**How to set the biaxial strain in the (001) plane so that TaNbSb2O10 (Pm) reaches a chosen in-plane stress**

The question is at which biaxial strain in the (001) plane the in-plane stress of TaNbSb2O10 (Pm) reaches -2.359 GPa, within 0.600 GPa. I answered it with PBEsol calculations in VASP. The settings available are -2.4, -1.2, +1.2 and +2.4 %. No other values can be run.

The first run, at -2.4 %, gives -4.633 GPa. The value so far is too low. Since more stretching needs more tensile stress, the next setting to try is +1.2 %, and that gives 3.590 GPa.

Fitting a straight line to the last two runs suggests -1.4 %. The closest setting on offer is -1.2 %, and the result is -2.486 GPa. That meets the target within the tolerance, and the search ends here.

Here is the full list of runs, in the order I ran them:

| strain (%) | in-plane stress (GPa) |
|---|---|
| -2.4 | -4.633 |
| 1.2 | 3.590 |
| -1.2 | -2.486 |